Among 9 films that contain oxygen, one is sought whose ionisation energy equals 7.0 eV within 0.1 eV. The candidates are calculated one after the other with PBEsol+D3 in SIESTA.

The values of mean nearest-neighbour distance from earlier calculations are collected in the following table.

| candidate | crystal structure | film | mean nearest-neighbour distance (Å) |
|---|---|---|---|
| K2Zn6O7(100) | P4_2/mnm | 10.8 Å | 2.015 |
| Zn2CdO3(110) | Cmc2_1 | 10.1 Å | 1.969 |
| GeO2(0001) | P3_121 | 7.5 Å | 1.781 |
| LaAuO2(11-20) | R-3m | 5.8 Å | 2.073 |
| ZnO(110) | zinc blende | 6.4 Å | 1.906 |
| In2Ge2O7(110) | C2/m | 5.3 Å | 1.849 |
| La2O3(10-11) | P-3m1 | 8.9 Å | 2.282 |
| CdO(11-20) | wurtzite | 3.6 Å | 2.111 |
| Si2N2O(010) | Cmc2_1 | 5.5 Å | 1.646 |

Among films that contain oxygen, the ionisation energy has in earlier results mostly fallen as the mean nearest-neighbour distance rises, and the search is guided accordingly. The search begins with GeO2(0001). Its ionisation energy is calculated to be 8.1 eV. As the value exceeds the target, the next candidate should have a larger mean nearest-neighbour distance. This is ZnO(110), at 1.906 Å, which gives 5.9 eV. The last two results suggest, by a linear estimate, a mean nearest-neighbour distance of about 1.843 Å. In2Ge2O7(110) is closest among those left, at 1.849 Å. It yields 7.3 eV. Since the required mean nearest-neighbour distance should lie between 1.849 Å and 1.906 Å, as the results and the guiding rule indicate, and since no untried candidate has a mean nearest-neighbour distance in that interval, the search closes without a result. The closest value found was In2Ge2O7(110)'s, 7.3 eV.